At which thickness of a film with (11-20) faces the mean nearest-neighbour distance of AlNiCu (P3m1) reaches 2.4171 Å, within 0.0009 Å, is determined below by a series of PET-OMat-S calculations in UPET. The available runs are restricted to the settings 4, 5.3, 6.7 and 8 Å.

The first run, at 5.3 Å, gives 2.4054 Å. This is below the target, and a single run does not show in which direction to move. A second run is therefore made at 6.7 Å. It gives 2.4172 Å. This meets the target within the tolerance, and the search is concluded.